Question: which of 10 crystals that contain indium has a maximum zone-centre phonon frequency without LO shift of 153.1 cm⁻¹, within 7.0 cm⁻¹? The maximum zone-centre phonon frequency without LO shift is calculated with r2SCAN in VASP 6.6.1, one candidate at a time. Known beforehand is the mean atomic mass of every candidate:

```
candidate          mean atomic mass (u)
GaInSb2 (P3m1)                    107.0
InSnTe2 (P4/mmm)                  122.2
In4BiSb3 (I4mm)                   129.2
HfInFeCo (F-43m)                  102.0
InAgS2 (P3m1)                      71.7
GaIn2Sb3 (Imm2)                   110.8
MnInNi2 (Heusler)                  71.8
AlIn4P5 (I-4m2)                    64.1
AlIn3SbAs3 (P3m1)                  89.7
TiIn (P4/mmm)                      81.3
```

The choice uses a trend from earlier results for crystals that contain indium: where the mean atomic mass is higher, the maximum zone-centre phonon frequency without LO shift is mostly lower.

The first candidate is AlIn4P5. Its maximum zone-centre phonon frequency without LO shift comes out as 414.4 cm⁻¹.

To lower the result, the next crystal has a higher mean atomic mass: In4BiSb3, 129.2 u, giving 156.7 cm⁻¹.

This crystal meets the target 153.1 cm⁻¹, and the search ends.